At which pressure does the lattice parameter b of InAuCl4 (C2/m) come to 3.7898 Å, within 0.0020 Å? This was determined from PBE+D3(BJ) calculations in GPAW 26.7.0. Only the settings 0, 0.5, 1 and 2 GPa are accessible in the present set of runs.

Our initial setting of 0 GPa gives 3.7994 Å.
At this stage the result was too high. It is known that pressure usually shortens the lattice parameters, so 1 GPa was chosen next, giving 3.7803 Å.
Linear estimation from the last two results places the target near 0.50 GPa, so we ran 0.5 GPa, which yields 3.7900 Å.
This lies within the tolerance, and the search for 3.7898 Å ended after three runs.

All calculations from this search appear in the following table, in the order in which they were run.

| pressure (GPa) | b (Å) |
|---|---|
| 0 | 3.7994 |
| 1 | 3.7803 |
| 0.5 | 3.7900 |